# Finding the biaxial strain in the (110) plane that gives Ti5C2N3 (I4/mmm) a chosen strain normal to the plane

The aim is to set the biaxial strain in the (110) plane so that Ti5C2N3 (I4/mmm) reaches a strain normal to the plane of 0.41 %, to within 0.04 %. Calculations with PBEsol in Quantum ESPRESSO 7.5 are used for this. Calculations can be run at -1, -0.5, +0.5 and +1 %, and at no other setting.

The first run is at +1 %. It gives -0.41 %. So far the value is too low. Since a crystal that is stretched in a plane usually gets thinner across it, the search moves to +0.5 %. The result is -0.21 %. On a straight line through the last two results, the target lies at about -1.05 %. At -1 %, the nearest available setting, we get 0.41 %. The target is met, so the search finishes.